## Which pressure gives RuPbO4 (Cmmm) the wanted lattice parameter b

At which pressure does the lattice parameter b of RuPbO4 (Cmmm) reach 6.648 Å, within 0.020 Å? MACE-MPA-0 calculations in MACE answer this. No setting other than 0, 4, 8 and 12 GPa can be run.

Run one, at 0 GPa: 7.019 Å. So far the result is too high. Because pressure usually shortens the lattice parameters, the search moves to 4 GPa. The result there is 6.850 Å. Drawing a straight line through the last two points puts the target near 8.8 GPa. At 8 GPa, the nearest available setting, the value is 6.732 Å. A straight line through the last two runs reaches the target at about 10.8 GPa. The nearest available setting, 12 GPa, gives 6.648 Å. This is within the tolerance, so the search ends.